This search seeks the biaxial strain in the (0001) plane for which Bi2Te3 (R-3m) has a mean nearest-neighbour distance of 3.0960 Å, with a tolerance of 0.0009 Å. Each run is a PBE+D3(BJ) calculation performed in Quantum ESPRESSO 7.5. Calculations are available only at the following settings: -2.25, -1.5, -0.75 and 0 %.

A first calculation is made at 0 % and returns 3.1022 Å. So far the value is too high. It is known that stretching a crystal usually moves its atoms apart. The search therefore moves to -1.5 %, and the result is 3.0900 Å. A linear estimate from the two latest runs gives approximately -0.76 %. The nearest available setting is -0.75 %, where the result is 3.0960 Å. The target of 3.0960 Å is thereby met within the tolerance, and the search stops here.